### Tuning the biaxial strain in the (0001) plane to reach a chosen in-plane stress in Si3Ge (P3m1)

Here is the question. At which biaxial strain in the (0001) plane does the in-plane stress of Si3Ge (P3m1) reach 1.49 GPa, within 0.30 GPa? We answer it with PET-OMat-S calculations in UPET 0.3.1. Nothing between the listed points is computed. The available settings are -1.6, -0.8, +0.8 and +1.6 %.

First try: +1.6 %. That gives 2.91 GPa.

The value came out too high. What we know is that more stretching needs more tensile stress. So -0.8 % is the sensible next step. It gives -1.63 GPa.

Draw a straight line through the last two runs. It hits the target at about +0.85 %. The nearest setting we can use is +0.8 %, and it gives 1.47 GPa.

This is close enough to 1.49 GPa. We are done, after three runs.

This table puts every run from the text in one place. It keeps the order in which they ran.

| strain (%) | in-plane stress (GPa) |
|---|---|
| 1.6 | 2.91 |
| -0.8 | -1.63 |
| 0.8 | 1.47 |